Searching films that contain titanium for a chosen maximum atomic spin moment

The search ran over 9 films that contain titanium, looking for a maximum atomic spin moment of 1.3 μB within 0.1 μB. Candidates were calculated one after another with PBEsol in SIESTA. The table below gave the density of states near the Fermi level for every candidate, taken from earlier calculations.

\begin{tabular}{lrrr}
\hline
candidate & crystal structure & film & DOS within 0.2 eV of the Fermi level (states/eV per atom) \\
\hline
Ti3O5(001) & Cmcm & 14.9 Å & 0.496 \\
LaMgTi2(111) & – & 9 Å, Ti at the surface & 1.341 \\
Ti2Co3Pt3(111) & – & 8 Å, Pt at the surface & 0.880 \\
TiCo2Sn(110) & Heusler & 8.5 Å & 0.779 \\
Ba2TiMnTeSe5(10-10) & – & 12 Å, Te at the surface & 0.359 \\
Ba2TiMnSe5S(10-10) & – & 12 Å, S at the surface & 0.274 \\
HfTiCrN3(110) & I4mm & 6.5 Å & 0.269 \\
Ti6InPb(0001) & – & 10 Å, In at the surface & 1.321 \\
TiVSi4(110) & F222 & 6.0 Å & 0.602 \\
\hline
\end{tabular}

Earlier results for films that contain titanium showed that those with a higher density of states near the Fermi level mostly had a smaller maximum atomic spin moment. We used that to guide the choice.

1. The search began with Ba2TiMnSe5S(10-10), at 2.8 μB.
2. It was too high, so we went for a crystal with a higher density of states near the Fermi level. That was TiCo2Sn(110), at 0.779 states/eV per atom, and it came out at 0.6 μB.
3. Going by a straight line through the two latest results, we wanted a density of states near the Fermi level near 0.618 states/eV per atom. That pointed to TiVSi4(110), with 0.602 states/eV per atom, which gave 1.3 μB.

So this crystal was the one, and the search ended.